Search over volume per atom for a target band gap in LiF (CsCl type)

We asked at which volume per atom the band gap of LiF (CsCl type) reaches 9.01 eV, to within 0.06 eV, and answered this with r2SCAN calculations in the unnamed plane-wave code. The setting can take only the values 7.727, 7.966, 8.205, 8.384 and 8.444 Å³, and no other values were available for the calculations.

At 8.444 Å³, the first calculation yields 8.40 eV. Because the first run was made at an extreme setting and its value came out too low, the search can move in one direction only. With 8.384 Å³, the result is 8.46 eV.

The linear estimate based on the last two runs is about 7.834 Å³. At 7.727 Å³, the nearest setting available, the result is 9.19 eV. A straight line through the last two runs reaches the target at about 7.889 Å³. The nearest available setting is 7.966 Å³, which gives 8.91 eV. Settings 7.727 Å³ and 7.966 Å³ are adjacent, and their results enclose the target of 9.01 eV. Neither is close enough, however. The best available choice is 7.966 Å³, which gives 8.91 eV. Drawing a straight line between the two results, one would expect the target near 7.881 Å³.

Each run mentioned in the text appears in the table below, arranged in the order of calculation.

```
volume per atom (Å³)  band gap (eV)
8.444                          8.40
8.384                          8.46
7.727                          9.19
7.966                          8.91
```